The question here is which of 13 films that contain tantalum has a density of states near the Fermi level of 0.552 states/eV per atom, within 0.030 states/eV per atom. We calculate the density of states near the Fermi level for one candidate at a time, using PBEsol in GPAW.

The table below gives the mean nearest-neighbour distance for each candidate, taken from earlier calculations.

```
candidate,crystal structure,film,mean nearest-neighbour distance (Å)
TaSiC2(10-10),P6_3mc,11.1 Å,1.92
TaGa3(100),I4/mmm,9.5 Å,2.68
TaMo(100),Cmmm,11.2 Å,2.68
TaNbAl6(010),C2/m,7.7 Å,2.69
TaNbSe8(100),P422,5.9 Å,2.48
TaW3Si8(001),C2/m,4.0 Å,2.53
TaSi3C4(11-20),P3m1,4.7 Å,1.85
Ta2VC3(110),–,"9 Å, V at the surface",2.11
ZrTa2C3(001),I4/mmm,13.5 Å,2.19
TaGeAs(0001),–,"9 Å, As at the surface",2.64
TiTa2Si3Ge3(001),C2,6.7 Å,2.60
TaGaAs(001),C2,4.5 Å,2.60
TaNbC2(110),–,"11 Å, Nb at the surface",2.17
```

In films that contain tantalum, as earlier results show, the density of states near the Fermi level is mostly higher when the mean nearest-neighbour distance is larger. This served as our guide in the search.

The first candidate is TaGeAs(0001), and its density of states near the Fermi level comes out as 0.423 states/eV per atom. To bring the value up, we take TaNbAl6(010), which has a larger mean nearest-neighbour distance (2.69 Å). This gives 0.572 states/eV per atom. With 0.572 states/eV per atom, TaNbAl6(010) is within tolerance, so it is the answer. In total we needed two runs.